The biaxial strain in the (0001) plane giving a minimum direct gap of 5.54 eV ± 0.01 eV for K2GeF6 (P-3m1) is sought. Runs are made with vdW-DF-cx in SIESTA. Calculations can be carried out at -1.2, 0, +1.2 and +2.4 % and at no other settings.

Starting at -1.2 %, a value of 5.67 eV is found. 0 % was chosen next, because the first run, made at one end of the range, had given a value that was too high and left settings on only one side. It gave 5.63 eV. The linear estimate is about +2.7 %. Nearest setting: +2.4 %. Result: 5.54 eV. The value is within the tolerance, and the search was stopped here, after three runs.